Screening crystals that contain vanadium for a specified maximum zone-centre phonon frequency without LO shift

Which of 12 crystals that contain vanadium has a maximum zone-centre phonon frequency without LO shift of 369 cm⁻¹, within 30 cm⁻¹? The maximum zone-centre phonon frequency without LO shift is calculated with PBEsol in VASP, one candidate at a time.

For each candidate, the mean nearest-neighbour distance from earlier calculations is:

| candidate | mean nearest-neighbour distance (Å) |
|---|---|
| VRh3 (Cu3Au type) | 2.655 |
| HfTi2VN4 (Pmm2) | 2.107 |
| VMn (CsCl type) | 2.457 |
| V2RuRe (Heusler) | 2.588 |
| V3Pd2 (I4/mmm) | 2.548 |
| V2MoO8 (Cmm2) | 1.731 |
| LuVO4 (I4_1/amd) | 1.793 |
| TiVO3 (cubic perovskite) | 2.054 |
| NbV2W (Heusler) | 2.671 |
| VWN2 (Pmm2) | 2.106 |
| V3Si (Pm-3n) | 2.394 |
| VAlC2 (P6_3mc) | 1.901 |

Earlier results for crystals that contain vanadium show that a larger mean nearest-neighbour distance mostly goes with a lower maximum zone-centre phonon frequency without LO shift. This guides the choice of candidates. The first candidate is VRh3, with a maximum zone-centre phonon frequency without LO shift of 234 cm⁻¹. The value lies below the target, so VMn is chosen for its smaller mean nearest-neighbour distance, 2.457 Å. It yields 258 cm⁻¹. The result lies below the target, so V3Si is tried next, as its mean nearest-neighbour distance is smaller (2.394 Å). It gives 352 cm⁻¹. That is close enough to the target, and this crystal is the one looked for.